At which strain along [010] under uniaxial stress does the density of Ba2SrTi3O9 (Cmmm) reach 5.763 g/cm³, within 0.005 g/cm³? We answer this with PBE calculations in the unnamed plane-wave code. The accessible settings are restricted to -3.6, -2.4, -1.2 and 0 %.

The first run, at −2.4 %, gives 5.726 g/cm³. The value is too low. Since stretching a crystal usually lowers its density, the next setting is −3.6 %, which gives 5.761 g/cm³. This is within tolerance, and the search ends.